# Search among sheets that contain chlorine for a target electron affinity

This section records a search among 8 sheets that contain chlorine for one with an electron affinity of 3.8 eV, within 0.1 eV. Each candidate was calculated in turn with LDA in GPAW. All calculations start from structures that I relaxed earlier with r2SCAN+D3(BJ).

For each candidate, the band gap is already known from earlier calculations. I collect these values in the following table.

| candidate | form | band gap (eV) |
|---|---|---|
| Cd3Br4Cl2 | single layer | 3.440 |
| BeCl2 | 2 layers | 6.088 |
| CdCl2 | 2 layers | 3.616 |
| AlClO | 2 layers | 5.736 |
| MgCl2 | 3 layers | 4.090 |
| AlCl3 | single layer | 5.542 |
| ScAlCl6 | single layer | 3.686 |
| YCl3 | 2 layers | 4.536 |

For sheets that contain chlorine, earlier results indicate that a larger band gap mostly goes with a smaller value of electron affinity, and I chose the candidates with this in mind.

The first candidate is AlClO, and its electron affinity comes out as 2.3 eV. Too low, so I looked for a smaller band gap and took YCl3 (4.536 eV). The result is 3.8 eV. This is the crystal sought, with a value that matches 3.8 eV within the tolerance.